**Biaxial strain in the (001) plane needed for a given volume per atom in ReO3 (ReO3 type)**

For ReO3 (ReO3 type), the biaxial strain in the (001) plane is sought at which the volume per atom comes to 13.4 Å³ (within 0.1 Å³). The runs use PBEsol in the unnamed code. Only the settings -2.4, -1.2, 0, +1.2 and +2.4 % are available for runs.

The search starts at 0 %, which gives 13.1 Å³.

The result so far is too low. As stretching a crystal usually gives it more volume, the search moves to +1.2 %, which yields 13.4 Å³.

The result is close enough to 13.4 Å³, and the search is complete after two runs.